# Crystals of space group R3m and their Debye temperatures: finding a match

The goal is a Debye temperature of 214.4 K, with a tolerance of 10.0 K, among 13 crystals of space group R3m. We work through them one by one with r2SCAN calculations in the unnamed code. So before starting, here is the mean nearest-neighbour distance of each candidate, as found in earlier calculations.

```
candidate	mean nearest-neighbour distance (Å)
GaInP2	2.410
ZnTe	2.646
GaInSbP	2.533
ZnSe	2.453
MgGaInSe4	2.524
MgAlInO4	1.939
TaSiC2	1.960
WMoGe	2.668
ZrTiPb2O6	2.053
GeTe	2.814
MnInAsSe	2.574
HfVWC2	2.130
ZnS	2.333
```

We can lean on what is known for crystals of space group R3m. There, those with a larger mean nearest-neighbour distance have mostly shown a lower Debye temperature, and this guides the choice.

The first candidate is ZnSe, which gives 278.7 K.

The value is above the target, so we move to MnInAsSe, with its larger mean nearest-neighbour distance of 2.574 Å. It gives 230.5 K.

Using a straight line through the two latest results, we'd want a mean nearest-neighbour distance of about 2.614 Å. Among those left, ZnTe is nearest at 2.646 Å, and its result is 229.0 K.

Too high. We go to a larger mean nearest-neighbour distance and take WMoGe, whose mean nearest-neighbour distance is 2.668 Å. That gives 263.9 K.

Against what the rule of thumb suggests, WMoGe takes us further from the target, which shows the mean nearest-neighbour distance isn't the whole story. Since that's too high, we look for a larger mean nearest-neighbour distance. For GeTe the mean nearest-neighbour distance is 2.814 Å, and the result is 216.8 K.

This is close enough to the target of 214.4 K, so the search can stop with this crystal.